**The shear modulus as a criterion for choosing among crystals that contain rubidium**

There are 11 crystals that contain rubidium to choose from. We look for one with a shear modulus of 22 GPa, within 1 GPa, calculating one candidate at a time with SevenNet-0+D3(BJ) in SevenNet.

Earlier calculations give the volume per atom of every candidate. These values are collected in the following table.

<table>
<tr><th>candidate</th><th>structure</th><th>volume per atom (Å³)</th></tr>
<tr><td>RbKNiO2</td><td>Cmcm</td><td>21.1</td></tr>
<tr><td>RbKBi2F8</td><td>P2/m</td><td>17.8</td></tr>
<tr><td>CsRbPtI6</td><td>F-43m</td><td>39.2</td></tr>
<tr><td>RbK3Na4Te4</td><td>P-43m</td><td>38.8</td></tr>
<tr><td>RbK2Nb3O9</td><td>P3m1</td><td>13.5</td></tr>
<tr><td>Cs3RbH4</td><td>Pm-3m</td><td>30.2</td></tr>
<tr><td>RbK3Ni2O4</td><td>Amm2</td><td>20.5</td></tr>
<tr><td>Rb2KNb3O9</td><td>P3m1</td><td>13.7</td></tr>
<tr><td>RbBF4</td><td>Cmcm</td><td>18.0</td></tr>
<tr><td>RbKS</td><td>P4/nmm</td><td>33.0</td></tr>
<tr><td>Rb2K3Cl5</td><td>C2/m</td><td>28.2</td></tr>
</table>

Among crystals that contain rubidium, a larger volume per atom has in earlier results mostly gone together with a lower shear modulus. The search draws on this tendency.

A first calculation for RbK2Nb3O9 gives a shear modulus of 30 GPa. This is too high, so a crystal with a larger volume per atom comes next. It is RbKNiO2, with a volume per atom of 21.1 Å³, and it gives 14 GPa. By a linear estimate from the last two results, the target corresponds to a volume per atom near 17.3 Å³. The closest remaining candidate is RbKBi2F8 (17.8 Å³), which yields 22 GPa. This meets the target of 22 GPa within the tolerance. The crystal sought has been found after three runs.